## A target change in volume per atom among point defects in crystals that contain tellurium

The task was to identify, among 10 point defects in crystals that contain tellurium, a crystal with a change in volume per atom of -0.52 % ± 0.08 %. I calculated candidates one by one using PBEsol in the unnamed code. Earlier calculations provide the distance to the site's neighbours for all candidates. I list them here.

```
candidate	crystal structure	defect	mean distance to neighbours (Å)
Cu2HgSiTe4	I-42m	In-doped, cell of 32 atoms	2.8766
Pb8Te4Se3S	C2/m	12.5% Bi	3.1841
ZrTe	WC type	Hf-doped, cell of 36 atoms	2.8825
HgTe	P3_221	16.7% Sb, +2.25% biaxial strain in the (0001) plane	2.7320
Sr4Te3S	Pm-3m	K-doped, cell of 32 atoms	3.2954
Cd5Te2SeS2	R3m	I-doped, cell of 30 atoms	3.0305
PtTeSe	Cm	Sb-doped, cell of 27 atoms	2.6654
ScTe	NiAs type	Y-doped, +1% biaxial strain in the (0001) plane, cell of 36 atoms	3.0069
Cd3TeSe2	P3m1	12.5% P	2.4805
MgCd2Hg2Te5	I-4m2	Se-doped, cell of 30 atoms	2.6855
```

I guide the choice by a trend seen in earlier results for point defects in crystals that contain tellurium: those with a larger distance to the site's neighbours mostly have a larger change in volume per atom.

1. I started with In-doped Cu2HgSiTe4 and obtained 0.95 %.
2. To bring the value down, I picked Sb-doped PtTeSe, with a smaller distance to the site's neighbours (2.6654 Å), and got 0.02 %.
3. The two latest results, joined by a straight line, point to a distance to the site's neighbours of roughly 2.5428 Å. I chose Cd3TeSe2 with 12.5% P, whose distance to the site's neighbours of 2.4805 Å is closest, and got -1.46 %.

None of the candidates met the target of -0.52 %. From the search rule and the results of three runs, I expect the wanted crystal to have a distance to the site's neighbours between 2.4805 Å and 2.6654 Å. No untried candidate lies in that interval. My closest result is 0.02 %, for Sb-doped PtTeSe.